Task: among 12 crystals of space group P4/nmm that contain oxygen, find one with a volume per atom of 16.7 Å³, within 0.2 Å³. Method: PET-MAD-S 1.6. Program: UPET. One candidate per run. Each candidate's mean atomic mass is already available:

```
candidate  mean atomic mass (u)
ZrSiO                        45
ReMoO6                       47
CuBiSeO                      92
HfSiO                        74
LaZnSbO                      86
LaCuSeO                      74
CuBiSO                       80
KSrZrNbO6                    41
LaCuSO                       63
NaLaMoO5                     42
WMoO6                        47
CsLaMoO5                     56
```

The choice uses a trend seen before in crystals of space group P4/nmm that contain oxygen. Crystals of this kind with a higher mean atomic mass mostly have a larger volume per atom.

LaCuSeO is calculated first. The volume per atom is 18.1 Å³. The result is too high. Next is a crystal with a lower mean atomic mass: LaCuSO, with 63 u. It gives 16.8 Å³. It meets the target of 16.7 Å³ within the tolerance. The search stops after two runs.